The aim was a strain normal to the plane of 1.72 % for AlInAsP (Pmm2), within 0.20 %, by adjusting the biaxial strain in the (001) plane. All runs were PBEsol calculations in VASP. I should mention that I'm limited to -1.5, -0.75, +0.75 and +1.5 %, and runs at any other setting aren't possible.

At −0.75 %, the starting point, the result was 0.82 %.

Because a crystal that is stretched in a plane usually gets thinner across it, a value that is too low tells you which side of the range to search. I therefore went to −1.5 % and got 1.63 %.

That falls within the tolerance, so no further runs were needed.